# Finding the strain along [11-20] under uniaxial stress that gives NbRuB (P-62m) the wanted density

Question: at which strain along [11-20] under uniaxial stress does NbRuB (P-62m) reach a density of 9.15 g/cm³, to within 0.01 g/cm³? The answer comes from PET-OMat-S calculations run in UPET. The available runs cover -3, -1.5, 0, +1.5 and +3 %, and nothing in between or beyond.

We start at 0 %, which gives 9.11 g/cm³.

The value so far is too low. Since stretching a crystal usually lowers its density, the next setting to try is -3 %, which gives 9.18 g/cm³.

From the last two runs, a linear estimate gives roughly -1.7 %. The next run is at -1.5 %, the nearest available, and gives 9.14 g/cm³.

It is within the tolerance, so the search is done after three runs.